The pressure at which TiAlMoC (P-3m1) attains a volume per atom of 13.18 Å³, within 0.02 Å³, is sought through calculations with PET-OMat-S in UPET. Values exist only at 0, 2, 4 and 6 GPa, with no intermediate settings.

The first run, at 2 GPa, gives 13.50 Å³. It is known that pressure lowers the volume per atom. As the value obtained so far is too high, 4 GPa is chosen next and yields 13.34 Å³. A linear estimate places the target at about 6.0 GPa. The run at the nearest setting, 6 GPa, yields 13.19 Å³. This meets the target within the tolerance and concludes the search.